This search seeks the pressure for which Gd2WSiO8 (I-4) has a lattice parameter c of 10.985 Å, with a tolerance of 0.010 Å. Each run is a PBEsol calculation performed in VASP. Within this study, a crystal can be evaluated at 0, 2, 4 and 8 GPa only.

At 0 GPa, the initial calculation yields 11.039 Å. So far the value is too high. It is known that pressure usually shortens the lattice parameters. The search therefore moves to 4 GPa, and the result is 10.922 Å. A linear estimate from the last two runs places the target near 1.8 GPa. The closest setting available is 2 GPa, which yields 10.979 Å. With this result inside the tolerance, the search is complete after three runs.